### Finding the strain along [100] under uniaxial stress that gives Si2SnO6 (C2) a chosen uniaxial stress

For Si2SnO6 (C2), a uniaxial stress of -0.489 GPa is targeted, with a tolerance of 0.100 GPa. The strain along [100] under uniaxial stress is varied, and each setting is calculated with PBEsol in VASP 6.6.1. The available runs cover the settings -3, -1.5, +1.5 and +3 %. No other setting can be run.

The initial setting is -3 %. It gives -1.076 GPa.

The value obtained so far was too low. It is known that more stretching needs more tensile stress. The next run therefore used +1.5 %, on the side this points to. It gave 0.606 GPa.

The last two runs suggest, by a linear estimate, a setting of about -1.4 %. The closest available one is -1.5 %. It gives -0.527 GPa.

This value is within the tolerance. The search ends after three runs.